The aim here is to find the biaxial strain in the plane normal to [001] for which Mo (bcc) has a volume per atom of 15.23 Å³, to within 0.04 Å³. Calculations were carried out with the unnamed code at the PBEsol level. Runs are available at -1, -0.5, 0, +2 and +3 % and at no other settings.

A calculation at +2 % gives a value of 15.74 Å³. The current value is too high. As stretching a crystal usually gives it more volume, the appropriate next setting is 0 %, and this yields 15.33 Å³. A linear estimate based on the last two points places the target near -0.49 %. We therefore ran at -0.5 %, the closest setting available, and obtained 15.23 Å³. This meets the target within the tolerance, and the search is therefore complete.